# The volume per atom of Na2CaIN (P4/mmm) as a function of strain along [100] under uniaxial stress, and where it meets the target

We want to find the strain along [100] under uniaxial stress at which Na2CaIN (P4/mmm) has a volume per atom of 23.84 Å³, within 0.04 Å³. The runs are done with PBE, using VASP 6.6.1. We should keep in mind that runs can only be made at the following settings: -3, -1.5, 0, +1.5 and +3 %.

A first run at 0 % yields 23.40 Å³. The value so far is too low. Since stretching a crystal usually gives it more volume, the next setting should lie on the side this indicates, and so we take +3 %, which gives 23.84 Å³. With this the target of 23.84 Å³ is reached within the tolerance, and the search ends after two runs.